For NbReSe2S2 (R3m), we search for the pressure that yields a lattice parameter c of 34.538 Å, allowing a deviation of 0.040 Å. Each trial is a calculation with PBE+D3(BJ) in VASP. Runs can be made at 0, 1, 2 and 3 GPa, but not at values in between or beyond these.

At 1 GPa, the initial run gives a value of 34.817 Å.

The result up to this point is too high. It is known that pressure usually shortens the lattice parameters, so the setting has to be shifted accordingly, and with 3 GPa the calculation gives 34.347 Å.

Drawing a straight line through the two latest results, we expect the target near 2.2 GPa. We therefore run at 2 GPa, the closest setting available, and obtain 34.561 Å.

The result is close enough to the target value of 34.538 Å to fall within the tolerance, and the search is complete after three runs.